We want the pressure at which Zr (hcp) has an elastic constant C12 of 75.3 GPa, give or take 0.8 GPa. I used PBEsol in VASP 6.6.1 to find it. Any run would have to use one of 0, 1.5, 3 and 4.5 GPa.

The first run, at 0 GPa, gives 70.2 GPa. Since the first run already used a setting at the end of the range, there was nowhere to go but back. Its value had been too low. I moved to 1.5 GPa. That run gives 75.2 GPa. That is close enough to the target of 75.3 GPa, and I stopped there.